For Bi3SbTe4S2 (Cm), we vary the share of Te replaced by Se until the lattice parameter b matches 4.173 Å within 0.008 Å. All runs use rev-vdW-DF2 in VASP 6.6.1. The available settings are limited to 0, 25, 50, 75 and 100 %.

At 75 %, the first calculation yields 4.142 Å. This is too low, and a single run does not show which way to go, so we add a run at 25 %. It gives 4.229 Å. The last two runs define a straight line that meets the target at about 57 %. We therefore calculate at 50 %, the nearest option, which gives 4.178 Å. This value is within the tolerance, which ends the search.